Calculations with PBEsol in VASP are used to find a biaxial strain in the (0001) plane for ZnCoSO (P3m1). At that setting, the Fermi velocity should equal 1.258 ×10⁵ m/s within 0.020 ×10⁵ m/s. Only the settings -2.4, -1.2, 0, +1.2 and +2.4 % can be computed. Values between them are not available.

The search starts at 0 %, which gives 1.432 ×10⁵ m/s.

The result lies too high. A single run cannot tell us the direction. A second run at -2.4 % gives 1.739 ×10⁵ m/s.

Drawing a straight line through the last two points, we expect the target near +1.4 %. The run at +1.2 %, the nearest setting, gives 1.296 ×10⁵ m/s.

Progress was made, but not enough. Moving further, to +2.4 %, we obtain 1.190 ×10⁵ m/s.

No available setting meets the target. The results for +1.2 % and +2.4 % enclose 1.258 ×10⁵ m/s, yet both fall outside the tolerance. Of these, +1.2 % comes nearest, with 1.296 ×10⁵ m/s. Linear interpolation places the target at about +1.6 %.